We want to find the biaxial strain in the (0001) plane at which TiSnS4 (P-3m1) has a mean nearest-neighbour distance of 2.5034 Å, within 0.0010 Å. The runs are done with PBE+D3(BJ), using GPAW. It is worth stating the constraint explicitly: the only settings available for runs are 0, +0.8, +1.6 and +2.4 %.

Starting at 0 %, we find 2.4970 Å. The value so far is too low. Since stretching a crystal usually moves its atoms apart, the next setting should lie on the side this indicates, and so we take +1.6 %, which gives 2.5110 Å. If we draw a straight line through the last two points, it meets the target near +0.73 %. We take +0.8 %, the closest setting we have, and obtain 2.5040 Å. That meets the tolerance, and we can stop after three runs.